Using HSE06@PBE in GPAW, I calculated the electron affinity for one candidate at a time, to find which of 12 films with (001) faces reaches 3.546 eV within 0.100 eV. Before these calculations, the structures were relaxed with PBE.

From earlier calculations, the band gap of every candidate is already known. The values are as follows.

```json
[
  {"candidate": "HfO2(001)", "crystal structure": "rutile", "film": "8.1 Å", "band gap (eV)": 4.8},
  {"candidate": "KNaTe(001)", "crystal structure": "Pnma", "film": "4.7 Å", "band gap (eV)": 2.5},
  {"candidate": "Na3AsS4(001)", "crystal structure": "P-42_1c", "film": "14.4 Å", "band gap (eV)": 2.8},
  {"candidate": "Li2CO3(001)", "crystal structure": "C2/c", "film": "8.7 Å", "band gap (eV)": 6.7},
  {"candidate": "BaWO4(001)", "crystal structure": "I4_1/a", "film": "6.5 Å", "band gap (eV)": 6.4},
  {"candidate": "MgC2(001)", "crystal structure": "I4/mmm", "film": "5.6 Å", "band gap (eV)": 4.6},
  {"candidate": "SnF2(001)", "crystal structure": "P4_12_12", "film": "6.3 Å", "band gap (eV)": 3.8},
  {"candidate": "PbTe(001)", "crystal structure": "rock salt", "film": "13.1 Å", "band gap (eV)": 1.5},
  {"candidate": "GeSnO4(001)", "crystal structure": "P2_1/c", "film": "5.1 Å", "band gap (eV)": 2.6},
  {"candidate": "ZrSiO4(001)", "crystal structure": "I4_1/a", "film": "10.6 Å", "band gap (eV)": 6.1},
  {"candidate": "Si2SeO3(001)", "crystal structure": "–", "film": "7 Å, Se at the surface", "band gap (eV)": 3.5},
  {"candidate": "Si2Ge(001)", "crystal structure": "C2/c", "film": "12.9 Å, H-capped", "band gap (eV)": 1.3}
]
```

Earlier results for films with (001) faces show that those with a larger band gap mostly have a smaller electron affinity. I used this to guide the choice of candidates. The first calculation, for GeSnO4(001), gave 6.121 eV. This value is too high. A larger band gap was called for, so I chose BaWO4(001), at 6.4 eV, which gave 1.681 eV. From a linear estimate through the last two results, a band gap of about 4.8 eV would be needed. The nearest candidate left was HfO2(001), at 4.8 eV, giving 1.703 eV. This value is too low. A smaller band gap was called for, so I chose Na3AsS4(001), at 2.8 eV, which gave 3.871 eV. Joining the last two results by a straight line suggests a band gap of about 3.1 eV. I took Si2SeO3(001) (3.5 eV), the nearest of those left, and obtained 3.638 eV. This crystal is therefore the one sought, found after five runs.